Finding a crystal with a chosen effective electron mass among crystals of three elements

To find which of 12 crystals of three elements has an effective electron mass of 0.71 mₑ within 0.03 mₑ, I calculated the effective electron mass for one candidate at a time with LDA in VASP 6.6.1. The crystal structures were relaxed beforehand with r2SCAN+D3(BJ), not with the method used for these values.

Previous calculations have already provided the minimum direct gap of all candidates, as shown here:

\begin{tabular}{lrr}
\hline
candidate & structure & minimum direct gap (eV) \\
\hline
ZnSnO2 & P4mm & 1.1 \\
Ga4TeSe3 & Cm & 0.5 \\
SnPbI6 & R3 & 0.7 \\
Pt2Sn3S10 & C2/m & 1.4 \\
AlBN2 & Pmm2 & 2.4 \\
SiSbTe3 & R-3 & 0.4 \\
Ga2TeSe & P6\_3mc & 0.4 \\
BiSeI & Pnma & 1.4 \\
BiSCl & Pnma & 1.8 \\
BiSI & Pnma & 1.7 \\
MgMn2O8 & P-3m1 & 1.6 \\
In8Se5S3 & Cm & 0.4 \\
\hline
\end{tabular}

Earlier results for crystals of three elements show that those with a larger minimum direct gap mostly have a larger effective electron mass. That is a useful guide when choosing the next candidate. The first candidate is BiSI, and its effective electron mass comes out at 0.30 mₑ. We are below the target, so I chose BiSCl, which has a larger minimum direct gap (1.8 eV). The calculation gives 0.71 mₑ. So this crystal is the one, found after two runs.